At what biaxial strain in the (001) plane does the mean nearest-neighbour distance of ScAlCu2O4 (C2/m) come to 1.888 Å, give or take 0.001 Å? This search answers the question with PBEsol calculations run in VASP. Runs are available at 0, +0.5, +1 and +1.5 % and at no other settings.

We begin at 0 % and obtain 1.873 Å. The value obtained so far is too low. Since stretching a crystal usually moves its atoms apart, the next run uses +0.5 %, which gives 1.878 Å. The linear estimate from the last two runs is about +1.50 %. The nearest setting we can use is +1.5 %, and it gives 1.888 Å. The result is close enough to the target of 1.888 Å, and no further runs are needed.

The following table gathers the runs described above, kept in the order in which they were done.

```
strain (%),mean nearest-neighbour distance (Å)
0,1.873
0.5,1.878
1.5,1.888
```